Let's search 12 crystals of space group P-31m for one whose effective electron mass comes to 0.349 mₑ, within 0.020 mₑ, calculating one candidate at a time with r2SCAN in VASP 6.6.1. Earlier calculations have the minimum direct gap for all the candidates, listed below.

```
candidate,minimum direct gap (eV)
Li3AlGa2O6,5.7
SrAs2O6,4.6
Nb2PbO6,2.8
CaAs2O6,4.7
GaSiO3,4.5
CdAs2O6,3.4
PbAs2O6,3.3
LiScPb2O6,2.0
PbSb2O6,2.9
BaSb2O6,3.9
LiAlPb2O6,0.4
Li2SnF6,6.3
```

Earlier results for crystals of space group P-31m show that those with a larger minimum direct gap mostly have a larger effective electron mass, so we use that to choose.

Starting with SrAs2O6, we get an effective electron mass of 0.460 mₑ.

The result exceeds the target, and the search turns to a smaller minimum direct gap. The choice is BaSb2O6, at 3.9 eV, which yields 0.434 mₑ.

Drawing a straight line through these two points, the target falls near a minimum direct gap of 1.6 eV. Closest among the remaining crystals is LiScPb2O6 (2.0 eV), which gives 0.341 mₑ.

So the search is over, since this crystal is the one being looked for.